**Choice of the strain along [001] under uniaxial stress for a prescribed volume per atom of TlPO3 (P-42_1c)**

At which strain along [001] under uniaxial stress does TlPO3 (P-42_1c) attain a volume per atom of 15.881 Å³ (tolerance 0.006 Å³)? This is addressed with PBEsol calculations performed in VASP. Calculations are available only at the following settings: -1, -0.5, 0, +0.5 and +1 %.

The first setting, 0 %, yields 15.908 Å³. It is known that stretching a crystal usually gives it more volume. As the value so far is too high, the search moves to -0.5 %, which gives 15.880 Å³. Result: -0.5 %, giving 15.880 Å³ (target 15.881 Å³). Total: two runs. By interpolation, the setting for a value of exactly 15.881 Å³ is approximately -0.482 %.